Finding the pressure that gives Ba2ZrTiO6 (P4/mmm) a target minimum direct gap

Using PBE in Quantum ESPRESSO, we looked for the pressure at which the minimum direct gap of Ba2ZrTiO6 (P4/mmm) equals 2.38 eV to within 0.01 eV. Because runs can only be done at 0, 4, 8 and 16 GPa, the question has to be settled at one of these settings.

The first run, at 0 GPa, gives 2.32 eV. The first run used the setting at the very end of the range, and its result came out too low. That leaves only the settings on one side of it, so the next run used 8 GPa, which gave 2.44 eV. A linear estimate based on the last two runs suggests about 4.0 GPa, so the next run is at 4 GPa, which comes out at 2.38 eV. That is close enough to the target of 2.38 eV, and no further runs are needed.